For TiAg (P4/nmm), the strain along [001] under uniaxial stress that gives a density of states near the Fermi level of 0.552 states/eV per atom within 0.004 states/eV per atom is determined with PBEsol, using VASP. Only the settings 0, +0.75, +1.5 and +2.25 % are available for runs.

A value of 0.582 states/eV per atom results from the initial run at +2.25 %. The first run was made at one end of the available settings, and its value was too high. Only settings on one side remain, so +0.75 % was run next. It gave 0.521 states/eV per atom. A straight line through the last two runs reaches the target at about +1.51 %. The nearest available setting, +1.5 %, gives 0.550 states/eV per atom. With this, 0.552 states/eV per atom is reached within the tolerance, and no further setting is tried.